The question addressed here is what pressure gives Ag2Pd (Immm) a lattice parameter a of 2.8034 Å, allowing a deviation of 0.0030 Å. It is answered by calculations with EAM in LAMMPS. Calculations are available only at 0, 3, 6 and 9 GPa.

The first run, at 0 GPa, gives 2.8234 Å.

The result up to this point is too high. Given that pressure usually shortens the lattice parameters, the setting 3 GPa is taken next, and it gives 2.8041 Å.

The result is within the tolerance, so no further runs are needed. The search required two runs in total.